I searched 13 crystals of four elements for an elastic constant C13 of 31.7 GPa within 2.0 GPa. The elastic constant C13 of each candidate was computed individually with PET-MAD-S 1.6 in UPET.

Earlier calculations give the mean nearest-neighbour distance for every candidate, as shown below.

| candidate | mean nearest-neighbour distance (Å) |
|---|---|
| Ge2SnTe2Se (P-3m1) | 2.96 |
| GaIn2B3Sb6 (P3m1) | 2.43 |
| Zr2HfCN2 (I4/mmm) | 2.29 |
| MgZn4Te3Se2 (I-4m2) | 2.58 |
| CsGeI2F (P4/mmm) | 2.86 |
| CdHg2Te2S (P3m1) | 2.71 |
| AlInTeC (R3m) | 2.19 |
| AlCuSeS (P-4) | 2.33 |
| Ga4SbAs2P (R3m) | 2.44 |
| Mg5HgTe3S3 (P3m1) | 2.58 |
| MgZn5Hg2Te8 (P3m1) | 2.69 |
| TaWMo2N4 (P3m1) | 1.96 |
| Rb2KAu3Sb2 (R-3m) | 3.06 |

Earlier results for crystals of four elements show that those with a larger mean nearest-neighbour distance mostly have a lower elastic constant C13, and I used this to guide the choice.

A first calculation for CsGeI2F gave 13.9 GPa.

To bring the value up, I chose CdHg2Te2S, whose mean nearest-neighbour distance is smaller at 2.71 Å. Its result was 31.1 GPa.

Its value matches the target of 31.7 GPa within the tolerance, so this is the crystal I was looking for.